It is to be determined at which share of Ti replaced by Hf the density of Ti2SiGe (Pmmm) reaches 9.691 g/cm³, within 0.300 g/cm³. This is answered by calculations with PBEsol in VASP. Runs are possible at the following settings only: 0, 25, 50, 75 and 100 %.

A first calculation at 0 % yields 5.487 g/cm³.

The first run was made at the extreme setting of the range, and the value obtained there was too low. Only settings on one side remain, so 50 % is run next. It gives 8.359 g/cm³.

A linear estimate places the target at about 73 %. Since 75 % is the nearest setting available, the next run is made there, with a result of 9.594 g/cm³.

With this result inside the tolerance, the search is complete after three runs.